Using rVV10 in the unnamed code, we search for the pressure at which the volume per atom of Al3B4N7 (Cm) equals 10.642 Å³ within 0.060 Å³. You can only run the calculation at the following settings: 0, 2, 4 and 6 GPa.

The first run, at 6 GPa, gives 9.895 Å³. The current value is too low. We know that pressure lowers the volume per atom. That points to 2 GPa as the next setting, and it gives 10.607 Å³. We are within the tolerance now, so the search stops here after two runs.